The aim is to find the pressure at which MgAlGaSe4 (I-4) has a refractive index of 2.59, within 0.01. The refractive index is calculated with PBEsol in the unnamed plane-wave code. The available settings are restricted to 0, 1, 2 and 4 GPa.

Run 1 is made at 0 GPa. Result: 2.49.

Because the starting setting lies at the edge of the range and its result is too low, the remaining settings all lie on one side. Of these, 1 GPa is run next and yields 2.52.

A straight line through the two latest results gives about 3.3 GPa. The nearest setting that can be used is 4 GPa. It gives 2.60.

The result matches 2.59 within the tolerance. The search ends here.